# Screening of crystals that contain fluorine with respect to band gap

Which of 12 crystals that contain fluorine has a band gap of 4.8 eV, within 0.3 eV, was determined by calculating the band gap of the candidates one by one with AM05 in Quantum ESPRESSO. The structures used here were obtained from a preceding relaxation with r2SCAN.

The candidates are listed below together with their known mean atomic mass.

| candidate | mean atomic mass (u) |
|---|---|
| Na3GaF6 (Fm-3m) | 25.3 |
| MgZn3F8 (Immm) | 31.0 |
| Na3YF6 (Fm-3m) | 27.2 |
| InF3 (R-3c) | 43.0 |
| GaF3 (R-3c) | 31.7 |
| Na3ScF6 (Fm-3m) | 22.8 |
| Sr2Ti2P2OF2 (I4/mmm) | 43.0 |
| Na3TlF6 (Fm-3m) | 38.7 |
| Na3InF6 (Fm-3m) | 29.8 |
| Sr2Ti2Sb2OF2 (I4/mmm) | 63.2 |
| KAlF4 (I-4m2) | 23.7 |
| CsKAl2F8 (P-4m2) | 31.5 |

Candidates were selected with the help of earlier results for crystals that contain fluorine, which show that a higher mean atomic mass mostly coincides with a smaller band gap.

A value of 3.5 eV was obtained for the first candidate, Na3TlF6.

This result is too low, so a crystal with a lower mean atomic mass was chosen next: GaF3, whose mean atomic mass is 31.7 u. It gave 5.0 eV.

Agreement within the tolerance was thereby obtained, and the search among the crystals was ended after two runs.